Matching a target lattice parameter a within crystals of space group Pmmm that contain oxygen

The question here is which of 9 crystals of space group Pmmm that contain oxygen has a lattice parameter a of 3.699 Å, within 0.040 Å. We calculate the lattice parameter a for one candidate at a time with PBEsol in VASP. The table below gives the mean atomic mass of each candidate, which is known beforehand.

```
candidate   mean atomic mass (u)
Zr2TiNbO8                  37.60
BaMgZrHfO6                 52.73
BaCaZrHfO6                 54.31
HfSnO4                     60.20
InSnBrO3                   60.24
Zr2SiGeO8                  34.26
BaSrZrRuO6                 51.32
BaSrZrHfO6                 59.07
SiGe2SnO8                  35.00
```

Earlier results for crystals of space group Pmmm that contain oxygen show that those with a higher mean atomic mass mostly have a larger lattice parameter a. We use that to pick the next candidate.

Starting with BaCaZrHfO6, we get 4.123 Å. The result is above the target, so we move to a lower mean atomic mass and try Zr2TiNbO8, at 37.60 u. It gives 3.139 Å. That is too low, so we pick a crystal with a higher mean atomic mass next: BaSrZrRuO6, whose mean atomic mass is 51.32 u. It gives 4.036 Å. After three runs, the search ends without a hit. The results and the search rule point to a mean atomic mass between 37.60 u and 51.32 u for the crystal we are after, and no candidate left on the list sits there. Closest result: BaSrZrRuO6, with 4.036 Å.